Searching among crystals that contain cadmium for a given volume per atom

This section seeks, among 13 crystals that contain cadmium, a crystal whose volume per atom equals 20.9 Å³ to within 0.9 Å³, with each candidate calculated in turn using MACE-MPA-0 as implemented in MACE 0.3.16.

The search can draw on the mean atomic mass, known for every candidate and set out in the table below.

```json
[
  {"candidate": "MgCd4O5", "structure": "R-3m", "mean atomic mass (u)": 55.4},
  {"candidate": "MgCd3Te4", "structure": "P3m1", "mean atomic mass (u)": 109.0},
  {"candidate": "MgCd3Cu8", "structure": "P-4m2", "mean atomic mass (u)": 72.5},
  {"candidate": "CdPbTe2O6", "structure": "Pm", "mean atomic mass (u)": 67.1},
  {"candidate": "CdTe", "structure": "R3m", "mean atomic mass (u)": 120.0},
  {"candidate": "ZnCd2S3", "structure": "P3m1", "mean atomic mass (u)": 64.4},
  {"candidate": "Nb2Cd3P4", "structure": "P-43m", "mean atomic mass (u)": 71.9},
  {"candidate": "MnZn2CdO4", "structure": "Pm", "mean atomic mass (u)": 45.3},
  {"candidate": "ZnAlGa3CdO8", "structure": "Cm", "mean atomic mass (u)": 38.7},
  {"candidate": "Cd2Hg2SeS3", "structure": "R3m", "mean atomic mass (u)": 100.1},
  {"candidate": "AlCdCoRu", "structure": "P4mm", "mean atomic mass (u)": 74.8},
  {"candidate": "Li2Cd2PN", "structure": "R3m", "mean atomic mass (u)": 47.3},
  {"candidate": "LaCdPO", "structure": "R-3m", "mean atomic mass (u)": 74.6}
]
```

Among crystals that contain cadmium, a higher mean atomic mass has mostly gone together with a larger volume per atom in earlier results, which provides a guide for the search.

For the first candidate, CdTe, the result is 36.8 Å³. Since this is too high, a crystal with a lower mean atomic mass is taken next: LaCdPO, with a mean atomic mass of 74.6 u, which gives 20.4 Å³. This crystal is therefore the one that was sought, and the search ends here.